We calculate the minimum direct gap of ZrPtS4 (P2/m) with PBEsol in GPAW at several values of the strain along [010] under uniaxial stress until it equals 0.68 eV within 0.01 eV. Each structure was first relaxed with PBE+D3(BJ). The available settings are -4.5, -3, -1.5 and 0 %, and no others.

The run at 0 % comes out at 0.74 eV.

With the extreme setting the value is too high, which leaves settings on one side only. −3 % comes next and gives 0.67 eV.

The answer is −3 %, where the value is 0.67 eV, found in two runs.

Interpolated, the value 0.68 eV itself lies at about −2.57 %.